The goal is the thickness of a film with (100) faces that brings the density of states near the Fermi level of TaNbN2 (Imm2) to 0.565 states/eV per atom, with a tolerance of 0.020 states/eV per atom. The runs use PBE in GPAW. The search is limited to the settings 4.4, 5.9, 7.4 and 8.9 Å.

The search begins at 8.9 Å, with a result of 0.499 states/eV per atom. Because the first run already sits at an extreme setting and its value is too low, the search can only move in one direction. The next run takes 7.4 Å and yields 0.517 states/eV per atom.

Since the last step did not go far enough, the next run lies beyond it, at 5.9 Å, and gives 0.567 states/eV per atom. The result matches the target of 0.565 states/eV per atom within the tolerance, and the search stops after three runs.

The table below lists all runs described above in the order in which they were made.

| thickness (Å) | DOS within 0.2 eV of the Fermi level (states/eV per atom) |
|---|---|
| 8.9 | 0.499 |
| 7.4 | 0.517 |
| 5.9 | 0.567 |